Candidates: 9 films with (001) faces. Wanted: an ionisation energy of 8.35 eV, tolerance 0.10 eV. The ionisation energy is computed candidate by candidate with PBE+D3 in CP2K 2026.2. Known mean nearest-neighbour distances from earlier calculations, listed by candidate:

| candidate | crystal structure | film | mean nearest-neighbour distance (Å) |
|---|---|---|---|
| Cs2KI3(001) | – | 10 Å, Cs at the surface | 3.520 |
| MgZnO2(001) | – | 8 Å, Zn at the surface | 2.081 |
| AlNO4(001) | P2_1 | 7.9 Å | 1.401 |
| GeO2(001) | P4_12_12 | 9.0 Å | 1.737 |
| SrCO3(001) | Pnma | 12.7 Å | 1.556 |
| Rb2KI3(001) | – | 10 Å, Rb at the surface | 3.496 |
| SnO2(001) | rutile | 6.4 Å | 2.012 |
| MgO(001) | – | 8 Å, Mg at the surface | 2.081 |
| CaSe(001) | rock salt | 8.8 Å | 2.939 |

Known trend for films with (001) faces: as mean nearest-neighbour distance rises, ionisation energy mostly falls. The choice of candidates follows this.

1. Candidate 1 is Rb2KI3(001). The calculated ionisation energy is 5.47 eV.
2. That is too low. Next comes a crystal with a smaller mean nearest-neighbour distance: SnO2(001), at 2.012 Å. It gives 6.95 eV.
3. The result is below the target. AlNO4(001) has a smaller mean nearest-neighbour distance (1.401 Å) and is tried next. It gives 8.28 eV.

This is the crystal the search was for. The search ends.